Picking a crystal by maximum zone-centre phonon frequency without LO shift among crystals that contain cadmium

Here's a search through 10 crystals that contain cadmium for a maximum zone-centre phonon frequency without LO shift of 269.03 cm⁻¹ (tolerance 20.00 cm⁻¹). Each maximum zone-centre phonon frequency without LO shift is a MACE-MPA-0 calculation in MACE, done one candidate at a time. Earlier calculations give the following mean nearest-neighbour distance for the candidates:

| candidate | structure | mean nearest-neighbour distance (Å) |
|---|---|---|
| CsNaCd8Sb6 | Pmmm | 3.0602 |
| CdHgSbCl | P3m1 | 2.7057 |
| Mg2ZnCdO4 | P3m1 | 2.0122 |
| Zn2CdSnO4 | Pm | 2.0615 |
| MnCdGeO4 | Imma | 2.0046 |
| MgCd2CoO4 | P3m1 | 2.0464 |
| SrCdFeBi | I4/mmm | 2.9949 |
| CsNaCd8As6 | Pmmm | 2.8953 |
| CsNaCd8P6 | Pmmm | 2.8140 |
| Zn2CdTeS2 | Imm2 | 2.4654 |

The earlier results for crystals that contain cadmium point to a trend: a larger mean nearest-neighbour distance mostly goes along with a lower maximum zone-centre phonon frequency without LO shift. That's what guides the choice here.

The first calculation is for CsNaCd8Sb6. It gives 133.15 cm⁻¹. Too low means going to a smaller mean nearest-neighbour distance. For CdHgSbCl (mean nearest-neighbour distance 2.7057 Å) the result is 159.64 cm⁻¹. Too low. Moving to a smaller mean nearest-neighbour distance, the next candidate is Zn2CdTeS2 (2.4654 Å), which gives 269.20 cm⁻¹. It's within the tolerance, so this is the one. Total: three runs.